### Searching crystals that contain strontium for a given electronic permittivity

Which of 11 crystals that contain strontium has an electronic permittivity of 4.10, within 0.10? This is answered by calculating the electronic permittivity of one candidate at a time, with PBEsol in the unnamed plane-wave code.

Previous calculations provide the minimum direct gap of each candidate. They are summarised in the table below.

| candidate | minimum direct gap (eV) |
|---|---|
| Sr2TiO4 (I4/mmm) | 2.1 |
| Sr4GeSnO8 (C2/m) | 2.8 |
| Sr2Li2SeSF2 (P4mm) | 3.3 |
| BaSrTi2O6 (Fm-3m) | 1.8 |
| BaSrTi2O6 (R3m) | 2.1 |
| SrC2 (C2/m) | 2.5 |
| Ba4SrO5 (I4/m) | 2.0 |
| Sr2MgS3 (P-3m1) | 3.1 |
| SrMgC4 (Cmmm) | 2.6 |
| KSrCO3F (P-6m2) | 4.2 |
| SrF2 (Pnma) | 7.2 |

Within crystals that contain strontium, previous results show an opposite trend between the two properties: as the minimum direct gap increases, the electronic permittivity mostly decreases. The next candidate is chosen with this in mind.

For the first candidate, SrF2, the calculation gives 2.46. The last result is too low, so a crystal with a smaller minimum direct gap is next: Sr2Li2SeSF2, whose minimum direct gap is 3.3 eV. It gives 4.03. This is the crystal that was looked for, found after two runs.